Here we look for a crystal with a maximum zone-centre phonon frequency without LO shift of 363 cm⁻¹, within 10 cm⁻¹, among 11 crystals that contain phosphorus. One candidate at a time is calculated with SevenNet-0 using SevenNet. The mean atomic mass of each candidate is already known, as listed in the table below.

| candidate | structure | mean atomic mass (u) |
|---|---|---|
| Co4GeP | P-6m2 | 56.56 |
| Al5AsP4 | I-4m2 | 33.37 |
| In2CuPSe2 | I-4m2 | 80.35 |
| Al6AsP5 | P3m1 | 32.64 |
| Pb2P2O7 | Fd-3m | 53.49 |
| Al4GaP5 | I-4 | 33.25 |
| NbP | WC type | 61.94 |
| GaBP2 | P3m1 | 35.62 |
| AlIn5P6 | Cm | 65.58 |
| ErAlP2O8 | I-4m2 | 32.02 |
| LaCrPO | P4/nmm | 59.47 |

Since earlier results for crystals that contain phosphorus show that a higher mean atomic mass mostly comes with a lower maximum zone-centre phonon frequency without LO shift, the mean atomic mass gives us a hint about where to look.

1. To start, we calculate ErAlP2O8 and obtain 1105 cm⁻¹.
2. That is too high, so next is a crystal with a higher mean atomic mass: In2CuPSe2, at 80.35 u. It gives 285 cm⁻¹.
3. Because the result is too low, we choose AlIn5P6, whose mean atomic mass of 65.58 u is lower. Its result is 367 cm⁻¹.

Here we have found the crystal we wanted, after three runs.